At which biaxial strain in the (0001) plane does the mean nearest-neighbour distance of Zr3HfC3N (R3m) reach 2.3258 Å, within 0.0010 Å? We answer this with r2SCAN calculations in VASP. Only the settings 0, +0.8, +1.6 and +2.4 % are available for runs.

The first run, at 0 %, gives 2.3071 Å. The current value is too low. Since stretching a crystal usually moves its atoms apart, we choose +0.8 %, and the result is 2.3160 Å. A straight line through the last two runs reaches the target at about +1.68 %. The nearest available setting is +1.6 %, which gives 2.3251 Å. The result is within the tolerance, so no more runs are needed. The search took three runs.